Finding the share of O replaced by Se that gives BaO (rock salt) a chosen mean nearest-neighbour distance

Our task is to find the share of O replaced by Se at which BaO (rock salt) has a mean nearest-neighbour distance of 3.1386 Å, within 0.0300 Å. Calculations with PBE, run in VASP 6.6.1, will answer it. Only the settings 0, 25, 50, 75 and 100 % are open to calculation, and no values in between can be tried.

At 75 %, the starting point, the result is 3.2362 Å. We are above the target, and one run cannot show the way. A second run, at 100 %, gives 3.3290 Å.

The last two points, joined by a straight line, reach the target at about 49 %. At 50 %, the nearest setting, the result is 3.1205 Å. This result lies within the tolerance, which completes the search.